## LiZnN (half-Heusler): finding the right pressure for a target volume per atom

At which pressure does the volume per atom of LiZnN (half-Heusler) come to 9.3 Å³, give or take 0.1 Å³? We answer this with PET-MAD-S 1.6 runs in UPET 0.3.1. The available settings are limited to 0, 5, 10 and 15 GPa, and the answer must be sought among these.

At 0 GPa the first run comes out at 9.6 Å³. 10 GPa is the next setting to try, since the current value is too high and pressure lowers the volume per atom. It comes out at 9.0 Å³. Going by a linear estimate, about 5.0 GPa. The nearest setting is 5 GPa, giving 9.3 Å³. That matches 9.3 Å³ within the tolerance. Search finished.